Searching crystals that contain magnesium for a given effective electron mass

Among 12 crystals that contain magnesium, we look for one with an effective electron mass of 0.167 mₑ, to within 0.010 mₑ. Each candidate is calculated in turn, with LDA in SIESTA 5.4.2. For the structures, we relied on a prior relaxation with PBE. We start from known values. Earlier calculations give the following band gaps:

```
candidate    structure  band gap (eV)
MgHfO3          P4/mbm          1.923
MgZnCdHgSe4       Aem2          0.577
Mg3Al2N4          C2/c          2.779
Mg3Cd3Te5S        P31m          1.148
MgZnSiGeO6          R3          3.324
MgZnSn2O6       Pmc2_1          1.314
Mg2Zn2CdO5         R3m          0.649
MgZnSi2O6       Pmc2_1          4.446
MgHf2ZnO6       Pmc2_1          3.523
MgZn4S5            R3m          2.142
MgZnSeS           P3m1          1.635
Mg4Te2SeS       I4/mmm          0.866
```

We can use a trend from earlier results. For crystals that contain magnesium, the effective electron mass is mostly larger where the band gap is larger. First up is Mg3Al2N4, with an effective electron mass of 0.266 mₑ. Too high, so we move to a smaller band gap and try MgZnSeS (1.635 eV), which gives 0.165 mₑ. Close enough to 0.167 mₑ. This crystal is the one we were after.